To find the share of C replaced by Ge for which the volume per atom of SiC (wurtzite) equals 18.616 Å³ within 0.600 Å³, we run a series of PBEsol calculations in SIESTA. The choice is restricted to the settings 0, 25, 50, 75 and 100 %, since runs are possible at these values only.

At 100 %, the starting point, the result is 21.672 Å³. With the first run already at an end of the range and its value too high, there was just one direction left to go. Moving that way to 50 % gave 15.251 Å³. A linear estimate from the last two results puts the target near 76 %. We therefore run at 75 %, the closest available setting, and obtain 18.646 Å³. Since this lies within the tolerance, no further runs are needed.